This entry determines the pressure at which the change in volume per atom of Cu2O (Pn-3m) reaches −3.596 %, within 0.400 %, using r2SCAN calculations in VASP. Of all possible settings, only 5, 10, 15 and 20 GPa are covered by calculations.

At 15 GPa, the starting point, the result is −9.171 %. The result falls short of the target. To find the direction, a second run follows at 20 GPa and yields −11.349 %. A straight line through the last two runs reaches the target at about 2.2 GPa. The nearest available setting is 5 GPa, which gives −3.612 %. Here the result is close enough to −3.596 % to fall within the tolerance, which ends the search.